Using Quantum ESPRESSO with PBEsol, we search for the biaxial strain in the (100) plane at which MnPb2S3 (C2/m) reaches a volume per atom of 22.342 Å³, within 0.020 Å³. Calculations are available only at the following settings: -0.8, 0, +0.8 and +1.6 %.

The search begins at 0 %, where the result is 22.199 Å³.

The value so far is too low. Since stretching a crystal usually gives it more volume, the next setting should lie on the side this indicates, so we try +0.8 %. It gives 22.355 Å³.

With this, the target of 22.342 Å³ is met within the tolerance, and the search is complete.

An interpolation between the runs places a value of exactly 22.342 Å³ at roughly +0.733 %.